**Change in volume per atom of bismuth-doped crystals: selection of a candidate**

The change in volume per atom of 14 bismuth-doped crystals is calculated one candidate after another with PET-OMAD-S in UPET 0.3.1, until one is within 0.100 % of 1.435 %.

For each candidate, the distance to the site's neighbours is already known from earlier calculations and is shown in the table.

| candidate | crystal structure | defect | mean distance to neighbours (Å) |
|---|---|---|---|
| MoP | WC type | Bi-doped, cell of 36 atoms | 2.6308 |
| ZnSnAs2 | P-4m2 | Bi-doped, cell of 32 atoms | 2.8201 |
| SnPbSe2 | P1 | Bi-doped, cell of 24 atoms | 2.9746 |
| CdSnSb2 | R3m | Bi-doped, cell of 28 atoms | 3.0098 |
| SnPb3Te4 | R3m | Bi-doped, cell of 32 atoms | 3.1917 |
| PdSe | P4_2/m | Bi-doped, cell of 32 atoms | 2.8021 |
| Zr2Hf2CN3 | R3m | Bi-doped, cell of 32 atoms | 2.4455 |
| TaNb2Ru2W | P4mm | Bi-doped, cell of 24 atoms | 2.8370 |
| Si6SnC | R3m | Bi-doped, cell of 32 atoms | 2.5481 |
| Ag2F | CdI2 type | Bi-doped, cell of 27 atoms | 2.5435 |
| Si9Ge2C | P3m1 | Bi-doped, cell of 36 atoms | 2.6589 |
| SnPb3Te3Se | P4/mmm | Bi-doped, cell of 32 atoms | 3.1832 |
| Ba3Zn3P2TeO14 | P321 | Bi-doped, cell of 46 atoms | 1.9969 |
| WN | P6_3mc | Bi-doped, cell of 32 atoms | 2.3906 |

The choice was guided by earlier results for bismuth-doped crystals, in which a larger distance to the site's neighbours mostly comes with a smaller change in volume per atom.

The search begins with Bi-doped Zr2Hf2CN3, which gives 2.376 %. Too high a value calls for a larger distance to the site's neighbours. The next candidate, Bi-doped Si9Ge2C with 2.6589 Å, gives 1.879 %. A straight line through the last two results puts the target at a distance to the site's neighbours of about 2.8495 Å. Of the crystals left, Bi-doped TaNb2Ru2W comes nearest, at 2.8370 Å, and gives 1.426 %. Since the result agrees with 1.435 %, this crystal is the one that was looked for.